**Search over share of Ga replaced by In for a chosen band gap of Ga3AsP2 (Cc)**

Aim of these runs: find the share of Ga replaced by In at which the band gap of Ga3AsP2 (Cc) comes to 1.31 eV within 0.05 eV. Method: r2SCAN, program: VASP 6.6.1. I can only run the calculations at 0, 33.3, 66.7, 83.3 and 100 %.

First run at 0 %: 1.76 eV.

The first run already sat at an end of the available settings and gave a value that is too high. Only one direction is left to try. I took 33.3 %, which gives 1.33 eV.

The result matches the target of 1.31 eV closely enough, so I end the search.